Selecting from crystals that contain fluorine a crystal with a chosen density

Calculations with PET-OMAD-S+D3(BJ) in UPET are used to find which of 10 crystals that contain fluorine has a density of 4.06 g/cm³, within 0.10 g/cm³. They are made for one candidate at a time. The mean atomic mass is already known for all candidates. It is listed in the following table.

```
candidate        mean atomic mass (u)
CaClF (P4/nmm)                     32
C11F7 (C2/m)                       15
ClF3 (Cmc2_1)                      23
NaSbF6 (Fm-3m)                     32
TiBr2F2 (Cmmm)                     49
TiSnF8 (Cmmm)                      32
PbF4 (I4/mmm)                      57
CsAsF6 (R-3m)                      40
BaCa2F6 (P-3m1)                    37
BaIF (P4/nmm)                      94
```

Within crystals that contain fluorine, earlier results show a higher mean atomic mass mostly paired with a higher density, and this is what guides the choice here.

For C11F7, the first candidate, the calculation gives a density of 1.91 g/cm³.

The value falls short, so we pick PbF4, whose mean atomic mass is higher at 57 u. It yields 6.38 g/cm³.

A straight line through the last two points meets the target at a mean atomic mass of about 35 u. The nearest candidate left, BaCa2F6 with 37 u, gives 4.08 g/cm³.

The result meets the target of 4.06 g/cm³ within the tolerance, and this crystal is the one sought.